Matching a wanted effective hole mass within crystals of three elements

There are 8 crystals of three elements to choose from. We want an effective hole mass of 1.3 mₑ, with a tolerance of 0.1 mₑ. GPAW computes one candidate at a time with PBE+D3(BJ).

The minimum direct gaps below are taken from earlier calculations, one per candidate.

```
candidate     structure  minimum direct gap (eV)
MgHgI4            P-4m2                    1.805
Al2TeSe              Cm                    1.086
Sn4Se5S3             Pm                    0.791
CeSO       half-Heusler                    1.214
Cs2RbI3          I4/mmm                    3.932
HfSn4S10           C2/m                    1.031
Zr2SeS3            P3m1                    1.006
Sn3Se2S4            P-1                    1.127
```

For crystals of three elements, minimum direct gaps and effective hole masses mostly rise together in earlier results. So a larger minimum direct gap points to a larger effective hole mass. The choice follows this rule. The search begins with Zr2SeS3. It gives 0.3 mₑ. This is too low. So a crystal with a larger minimum direct gap comes next. That is Cs2RbI3, with a minimum direct gap of 3.932 eV. It gives 1.3 mₑ. This matches the target of 1.3 mₑ. The crystal sought is found after two runs.